My target is a density of 4.117 g/cm³ for LiAg3H4F8 (R-3m), with a tolerance of 0.030 g/cm³. I vary the pressure and calculate each setting with PET-MAD-S 1.6 in UPET. My runs are restricted to 0, 1.5, 3 and 6 GPa.

My first calculation was at 0 GPa. The result is 4.062 g/cm³. The value so far was too low. Since pressure raises the density, I moved to 3 GPa, on the side this points to, and obtained 4.315 g/cm³.

With the target bracketed by 0 GPa and 3 GPa, I chose 1.5 GPa between them. The result is 4.195 g/cm³. I found no setting that works. The target of 4.117 g/cm³ falls between the results for 0 GPa and 1.5 GPa, and there is no available setting between these two. Both results miss the tolerance. The closest is 0 GPa, at 4.062 g/cm³. Interpolating linearly, I estimate that the target would be reached at about 0.6 GPa.

I have collected every run mentioned above in the following table, in the order in which I made them.

| pressure (GPa) | density (g/cm³) |
|---|---|
| 0 | 4.062 |
| 3 | 4.315 |
| 1.5 | 4.195 |